## Search among crystals that contain zirconium for a target density of states near the Fermi level

Candidates are taken from 9 crystals that contain zirconium and calculated one by one with GPAW 26.7.0 at the MS2 level, until one has a density of states near the Fermi level within 0.03 states/eV per atom of 0.98 states/eV per atom. Crystal structures were relaxed with PBE before these calculations.

The candidates and their known mean atomic mass:

```
candidate   structure  mean atomic mass (u)
ZrTaCN            R3m                  74.5
ZrRh        CsCl type                  97.1
ZrPtGe2        Pmn2_1                 107.9
ZrVW             Imma                 108.7
ZrMoS5             Pm                  49.6
ZrAl2Sn          Pmm2                  66.0
ZrAl3          I4/mmm                  43.0
SrCaZrFeO6      F-43m                  37.1
ZrN         rock salt                  52.6
```

Trend used for selection, valid for crystals that contain zirconium: a higher mean atomic mass usually goes with a higher density of states near the Fermi level, according to earlier results.

For SrCaZrFeO6, the first candidate, the calculation gives 0.36 states/eV per atom.

Since the value is below the target, ZrRh is chosen for its higher mean atomic mass (97.1 u). Result: 0.97 states/eV per atom.

The crystal sought has been found, after two runs.